### Which of the crystals of space group R3m has the target effective hole mass?

We look for a crystal with an effective hole mass of 0.577 mₑ, give or take 0.020 mₑ, among 11 crystals of space group R3m. The effective hole mass is computed for one candidate after another, with PBEsol in the unnamed plane-wave code.

Earlier calculations give the minimum direct gap of each candidate, listed below.

| candidate | minimum direct gap (eV) |
|---|---|
| Zn5Cd2Se7 | 0.738 |
| Zr2AuRhSn2 | 1.145 |
| Zn5Te2Se3 | 0.498 |
| Sc2AlIn2N5 | 2.216 |
| Ti2Pt2SiGe | 1.197 |
| Al3InSb3As | 0.684 |
| Mg2Cd2HgTe5 | 0.516 |
| Zn5Cd2Te7 | 0.832 |
| Zn5Cd2S7 | 1.415 |
| Al4GaP5 | 2.097 |
| ZnAl4As4Se | 1.485 |

For crystals of space group R3m, earlier calculations suggest that the minimum direct gap and the effective hole mass tend to rise together: a larger minimum direct gap mostly means a larger effective hole mass. That guides which candidate to try.

To start, we calculate Ti2Pt2SiGe and get 0.698 mₑ. The result is too high, so the next minimum direct gap should be smaller. Zn5Cd2Te7 has 0.832 eV. It gives 0.227 mₑ. A straight line through the last two results puts the target at a minimum direct gap of about 1.103 eV. Of the candidates left, Zr2AuRhSn2 comes nearest (1.145 eV), and it gives 0.568 mₑ. That matches the target of 0.577 mₑ, and the search ends after three runs.